# GeS2 (I-42d): setting the maximum gap near the Fermi level by share of S replaced by Te

Our goal here: a maximum gap near the Fermi level of 2.22 eV for GeS2 (I-42d), within 0.03 eV, by choosing the right share of S replaced by Te. All runs are done with r2SCAN in the unnamed code. The available settings are 0, 3.12, 5 and 12.5 %. Nothing in between can be computed.

At 3.12 %, our first calculation gives 2.31 eV. Since the value is too high and one run gives no direction, we try 5 % next, which gives 2.23 eV. The result lies within the tolerance, which completes the search.